We want to find the biaxial strain in the (0001) plane at which WMoN2 (P-3m1) has a Fermi velocity of 7.03 ×10⁵ m/s, allowing 0.01 ×10⁵ m/s either way. Each run is a calculation with PBE in ABINIT 10.8.3. Runs are available at 0, +0.8, +1.6 and +2.4 % and at no other settings.

The first run, at 0 %, gives 7.19 ×10⁵ m/s. The value from the first run, made at the end of the range, is too high. The remaining settings all lie on one side, so +1.6 % comes next. It yields 7.03 ×10⁵ m/s. That is within the tolerance, and no further runs are needed.